Going through crystals of the CsCl type for one with the wanted elastic constant C12

Task: among 12 crystals of the CsCl type, find one with an elastic constant C12 of 140 GPa to within 6 GPa. Candidates are calculated one after another with MACE-MPA-0 in MACE 0.3.16. Earlier calculations give the volume per atom for all candidates, collected in this table.

| candidate | volume per atom (Å³) |
|---|---|
| CaY | 36.42 |
| MnNi | 12.63 |
| FePd | 14.35 |
| FeRh | 13.72 |
| MgPd | 16.07 |
| MnPd | 15.20 |
| MnPt | 15.12 |
| LiCu | 12.89 |
| YMg | 27.59 |
| FeCo | 11.66 |
| YZn | 22.86 |
| AlNi | 12.00 |

Earlier results for crystals of the CsCl type show that those with a larger volume per atom mostly have a lower elastic constant C12, which helps pick the next candidate.

First candidate: FePd, with an elastic constant C12 of 172 GPa. The last result is above the target, so the search moves to a larger volume per atom. MgPd, with 16.07 Å³, gives 77 GPa. Drawing a straight line through the two latest points suggests a volume per atom near 14.93 Å³. So next is MnPt (15.12 Å³): 208 GPa. Too high, so we chose MnPd, with a larger volume per atom of 15.20 Å³. It gives 139 GPa. That matches 140 GPa within the tolerance, so this is our crystal.